### Finding the share of Ag replaced by K that gives AgBr (rock salt) a wanted transverse speed of sound

For AgBr (rock salt), we look for the share of Ag replaced by K that brings the transverse speed of sound to 1.391 km/s, within 0.020 km/s. Each setting is calculated with PBEsol, using Quantum ESPRESSO. The calculations are limited to 0, 25, 75 and 100 %, and no other settings are possible.

Starting at 75 %, the value comes out as 1.589 km/s.

Too high. One run alone does not tell which way to move, so a second run follows at 100 %, giving 1.704 km/s.

A straight line through the last two runs reaches the target at about 32 %. The nearest available setting is 25 %, which gives 1.385 km/s.

Since this lies within the tolerance, the setting is accepted and the search ends.